Searching crystals that contain phosphorus for a target shear modulus

We look for a crystal with a shear modulus of 49.8 GPa, give or take 1.0 GPa, among 13 crystals that contain phosphorus. Each candidate is calculated in turn with LDA in CP2K.

From earlier calculations, the mean nearest-neighbour distance of each candidate is already known. The values are listed below.

| candidate | structure | mean nearest-neighbour distance (Å) |
|---|---|---|
| Zn2GaPN4 | I-4 | 1.775 |
| AsP3 | R-3m | 2.315 |
| Ga2CuPS2 | I-4m2 | 2.280 |
| AlP | zinc blende | 2.351 |
| B4PN3 | P-6m2 | 1.559 |
| Al3AsP2 | Imm2 | 2.363 |
| Al2In2SbP3 | Pm | 2.454 |
| Ca3PCl3 | Pm-3m | 2.785 |
| Ga4AsP3 | I-42m | 2.350 |
| GaIn2As2P | I-4m2 | 2.496 |
| Al2InAsP2 | P3m1 | 2.411 |
| Ga4AsP3 | P-43m | 2.356 |
| Al4As3P | R3m | 2.403 |

In crystals that contain phosphorus, as earlier results show, the shear modulus mostly decreases as the mean nearest-neighbour distance becomes larger. This served as our guide in the search. The search begins with Ga4AsP3 (I-42m). Its shear modulus is 53.7 GPa. The result is above the target. We therefore pick Al2InAsP2, whose mean nearest-neighbour distance is larger at 2.411 Å, and obtain 40.3 GPa. To bring the value up, we take AlP, which has a smaller mean nearest-neighbour distance (2.351 Å). This gives 49.4 GPa. Since this crystal meets the target, we stop here.